## Search over share of Na replaced by Li for the band gap of NaNO2 (Imm2)

The aim is the share of Na replaced by Li at which NaNO2 (Imm2) has a band gap of 2.03 eV, within 0.02 eV. Runs with PBEsol in ABINIT are used to find it. The available settings are limited to 0, 33.3, 66.7 and 100 %.

The first run, at 66.7 %, gives 2.07 eV.
The value is above the target. To find the direction, a second run is made at 33.3 %, giving 2.14 eV.
A linear estimate from the last two results puts the target near 86 %. The closest setting is 100 %, which gives 2.03 eV.
This is within the tolerance. The search ends after three runs.